Among 12 crystals that contain indium, I searched for one with a band gap of 1.68 eV, within 0.07 eV. The calculations used r2SCAN in GPAW, one candidate per run. I took structures that had already been relaxed with PBEsol.

The mean atomic mass is already known for each candidate. Here it is:

```
candidate               mean atomic mass (u)
AlGaIn2Sb3As (Cm)                         96
MgInNi2 (Heusler)                         64
In3CuAs2Se2 (P-4m2)                       89
Al2GaInN4 (P3m1)                          37
InPb (R-3m)                              161
Ga5In3P8 (Pm)                             59
In2Ge2O7 (C2/m)                           44
Al2In3As3P2 (Cm)                          69
InP (wurtzite)                            73
ScInN2 (P-4m2)                            47
InBSbAs (P3m1)                            81
Al2Ga2In4Sb3As5 (Amm2)                    87
```

The choice was guided by earlier results for crystals that contain indium. In those, a higher mean atomic mass mostly came with a smaller band gap. I started with InPb, which gives 0.00 eV. Too low, so I picked AlGaIn2Sb3As, whose mean atomic mass is lower at 96 u. Its result is 0.56 eV. The result is below the target. I moved to a crystal with a lower mean atomic mass, Ga5In3P8 with 59 u. It comes out at 1.55 eV. A straight line through the last two points suggests a mean atomic mass of about 54 u. So I took ScInN2, at 47 u, the closest remaining match. That gives 1.65 eV. That matches the target of 1.68 eV. The search ends with this crystal, after four runs.